There are 9 nitrogen-doped crystals that contain oxygen to choose from. We want one whose substitution energy is 5.716 eV, to within 0.100 eV. The substitution energy is calculated for each candidate in turn, with VASP 6.6.1 at the LDA level.

The distance to the site's neighbours of every candidate is already known from earlier calculations. Here they are.

| candidate | crystal structure | defect | mean distance to neighbours (Å) |
|---|---|---|---|
| Zr3HfO8 | Pmm2 | N-doped, cell of 24 atoms | 2.42 |
| VO2 | P4_2/mnm | N-doped, cell of 24 atoms | 1.84 |
| TaNbO5 | Pm | N-doped, cell of 28 atoms | 1.97 |
| CaHf2O5 | Cmcm | N-doped, cell of 32 atoms | 2.24 |
| La3YO6 | P3m1 | N-doped, cell of 30 atoms | 2.69 |
| Mg7ZnO8 | Cmmm | N-doped, cell of 32 atoms | 2.08 |
| CuO | P4_2/mmc | N-doped, cell of 32 atoms | 1.87 |
| ZrHfTi2O8 | Cmm2 | N-doped, cell of 24 atoms | 2.04 |
| Rb3TaO8 | I-42m | N-doped, cell of 24 atoms | 1.37 |

Among nitrogen-doped crystals that contain oxygen, a larger distance to the site's neighbours mostly goes with a higher substitution energy. This comes from earlier results. It helps us pick the next candidate. The search begins with N-doped Rb3TaO8, which gives 2.981 eV. The result is below the target. The next candidate should have a larger distance to the site's neighbours. We take N-doped Mg7ZnO8, whose distance to the site's neighbours is 2.08 Å, and get 6.256 eV. From a linear estimate, the target sits at a distance to the site's neighbours of about 1.96 Å. N-doped TaNbO5 (1.97 Å) is the closest candidate left. We get 5.488 eV. Drawing a straight line through the last two results gives a distance to the site's neighbours of about 2.00 Å. We pick N-doped ZrHfTi2O8, whose distance to the site's neighbours of 2.04 Å is closest. It gives 5.623 eV. The result is close enough to the target. So this crystal is the one we wanted.